Calculations with PBEsol in GPAW 26.7.0 are used to identify which of 9 crystals of three elements has an effective hole mass of 1.52 mₑ, within 0.07 mₑ. The candidates are treated one at a time. Values of the minimum direct gap, known from earlier calculations, are tabulated below for all candidates.

\begin{tabular}{lrr}
\hline
candidate & structure & minimum direct gap (eV) \\
\hline
Al4GaAs5 & I-4 & 1.585 \\
NbInO4 & Cmmm & 2.055 \\
Ga5AsP4 & Cm & 1.549 \\
Lu2CdSe4 & spinel & 0.486 \\
Al4As3P & Amm2 & 1.293 \\
BaNa2S2 & P-3m1 & 2.909 \\
CaMg2Bi2 & P-3m1 & 0.576 \\
CaSeO4 & I4\_1/a & 3.520 \\
Al3As2P & I-4m2 & 1.711 \\
\hline
\end{tabular}

Among crystals of three elements, a larger minimum direct gap has mostly gone with a larger effective hole mass in earlier results, and the search makes use of this.

The first crystal calculated is NbInO4, with the result 1.92 mₑ. As the value exceeds the target, the next candidate is chosen with a smaller minimum direct gap. This is Al4GaAs5 (1.585 eV), which yields 0.20 mₑ. A straight line through the last two results puts the target at a minimum direct gap of about 1.946 eV. Of those left, Al3As2P comes nearest (1.711 eV), and it gives 0.27 mₑ. The search ends here without a match. Taken together with the guiding rule, the results so far place the minimum direct gap of the wanted crystal between 1.711 eV and 2.055 eV, yet none of the untried candidates falls in this interval. The closest result, obtained after three runs, was that of NbInO4, at 1.92 mₑ.